### Using biaxial strain in the (100) plane to adjust the in-plane stress of Mo4As3P (C2)

The question is this. At which biaxial strain in the (100) plane does the in-plane stress of Mo4As3P (C2) reach 3.70 GPa, within 0.40 GPa? We answer it with calculations using PET-OMat-S in UPET. The available settings are limited to -1, -0.5, +0.5 and +1 %. Other settings cannot be computed.

The search begins at −1 %, and this run gives −4.06 GPa. Here the result is too low. Since more stretching needs more tensile stress, we can tell where to look rather than guess. The next run uses −0.5 %, and it yields −1.99 GPa.

A straight line through the last two runs reaches the target at about +0.87 %. The nearest available setting is +1 %, which gives 3.48 GPa. We are now within the tolerance, and the search is complete.